Of 11 crystals that contain silver, we looked for one with an elastic constant C12 of 70 GPa to within 2 GPa, calculating the elastic constant C12 with PET-OMAD-S in UPET 0.3.1 for one candidate at a time.

From earlier calculations, the candidates had the following values of formation energy:

| candidate | formation energy (eV/atom) |
|---|---|
| AlCuAg (R3m) | -0.05 |
| BaHfAg2Sb4 (P4mm) | -0.41 |
| LaAgPb2 (P4/nmm) | -0.38 |
| AgInTe2 (I-42d) | -0.21 |
| AlAgSi (P4/nmm) | 0.15 |
| AgAu2Sn (P-6m2) | 0.00 |
| InAg3Au (R3m) | 0.02 |
| AgPtBi2 (P-3m1) | -0.14 |
| GaCuAg (I4mm) | -0.03 |
| GaCd2AgSe4 (I-42m) | -0.48 |
| Ba3AgN (P6_3/mmc) | -0.30 |

For crystals that contain silver, a higher formation energy had mostly come with a higher elastic constant C12 in earlier results, so the search followed that trend. The search began with Ba3AgN, at 20 GPa. To bring the value up, we picked InAg3Au, with a higher formation energy of 0.02 eV/atom, and obtained 96 GPa. A linear estimate from the last two results gave a formation energy of about -0.09 eV/atom. The closest remaining candidate was AlCuAg (-0.05 eV/atom), which gave 86 GPa. From a straight line through the two latest results, the target lay near a formation energy of -0.16 eV/atom. We took AgPtBi2, at -0.14 eV/atom, and obtained 68 GPa. This was the crystal being looked for, and the search ended there.